For LuH2 (fluorite), the share of Lu replaced by Ti is sought at which the volume per atom comes to 9.17 Å³, with a tolerance of 0.20 Å³. The runs are PBEsol calculations performed in VASP. Within the present scheme, calculations are possible exclusively at 0, 25, 50, 75 and 100 %.

Starting at 75 %, the calculation returns 7.70 Å³. The first result lies below the target, but the direction in which to proceed cannot be inferred from one run. At 100 %, the value is 6.98 Å³. Linear estimation from the last two results places the target near 24 %. The closest setting available is 25 %, where the value is 9.29 Å³. This value meets the target of 9.17 Å³ within the tolerance, and no further run is needed.

A complete record of the runs described above, in the order in which they were made, is given in the following table.

| share replaced (%) | volume per atom (Å³) |
|---|---|
| 75 | 7.70 |
| 100 | 6.98 |
| 25 | 9.29 |